Which of 13 crystals with the half-Heusler structure has a minimum optical phonon frequency of 168.6 cm⁻¹, within 5.0 cm⁻¹? The minimum optical phonon frequency is calculated with PET-OMat-S in UPET 0.3.1, one candidate at a time. From previous calculations, the bulk modulus of every candidate is known. The table lists them.

```
candidate  bulk modulus (GPa)
ZrGaAu                  120.3
TiGaAu                  116.4
CoPtGe                  167.2
YPtBi                    79.3
HfGaAu                  123.5
TaIrGe                  203.2
ZrCoAs                  133.0
HfVSi                    79.7
ZrPtGe                  141.1
PdPtSi                  172.6
NbFeP                   193.8
TaIrSi                  205.3
TiCoP                   182.8
```

For crystals with the half-Heusler structure, earlier data suggest the bulk modulus and the minimum optical phonon frequency mostly rise together: a higher bulk modulus usually means a higher minimum optical phonon frequency. This steers the search. We start with HfGaAu. Its minimum optical phonon frequency comes out at 151.2 cm⁻¹. That is too low, so a crystal with a higher bulk modulus is next: ZrPtGe, whose bulk modulus is 141.1 GPa. It gives 167.3 cm⁻¹. The candidate ZrPtGe meets the target with 167.3 cm⁻¹, after two runs.